To identify which of 14 crystals that contain zirconium has a minimum direct gap of 1.97 eV within 0.10 eV, we compute the minimum direct gap of individual candidates sequentially with PBE in the unnamed plane-wave code.

Earlier calculations provide the formation energy for every candidate, as summarised in the following table.

| candidate | structure | formation energy (eV/atom) |
|---|---|---|
| ZrHfO4 | Pmn2_1 | -3.4058 |
| Mg2ZrHfS6 | R3 | -1.4807 |
| Zr3HfSe8 | P-4m2 | -1.0671 |
| Sr2ZrHfO6 | Fm-3m | -3.2666 |
| BaSrZrHfO6 | F-43m | -3.2828 |
| ZrSiN2O | P2_1 | -1.7355 |
| Zr2HfSnO8 | Pmm2 | -2.9072 |
| BaSr2Zr3O9 | P-3m1 | -3.2540 |
| SrZr3Pb2O9 | P4/mmm | -2.6973 |
| Ba2ZrTiO6 | P4/mmm | -3.1790 |
| Mg2ZrSnS6 | R3 | -1.0966 |
| Zr2GeO6 | C2 | -2.6587 |
| ZrHf3O8 | P1 | -3.4505 |
| Sr2ZrTiO6 | Pmm2 | -3.1798 |

The choice of the next candidate is informed by earlier results for crystals that contain zirconium, in which the minimum direct gap tends to be smaller where the formation energy is higher. For the first candidate, Sr2ZrTiO6, the calculation yields 2.91 eV. The value lies above the target. The next candidate, Zr2GeO6, has a higher formation energy of -2.6587 eV/atom and gives 4.63 eV. The result for Zr2GeO6 moved away from the target, contrary to the rule of thumb, indicating that the formation energy is not the only factor. The search continues. With the result too high, Zr3HfSe8 is selected for its higher formation energy (-1.0671 eV/atom). Its calculated value is 0.38 eV. A straight line through the last two results places the target at a formation energy of about -1.6625 eV/atom. Among the remaining candidates, ZrSiN2O (-1.7355 eV/atom) comes closest and gives 3.25 eV. The linear estimate based on the preceding two results gives a formation energy of roughly -1.4374 eV/atom. We therefore calculate Mg2ZrHfS6 (-1.4807 eV/atom), the closest remaining candidate, and obtain 2.00 eV. Its result meets the target of 1.97 eV, so this is the crystal that was looked for.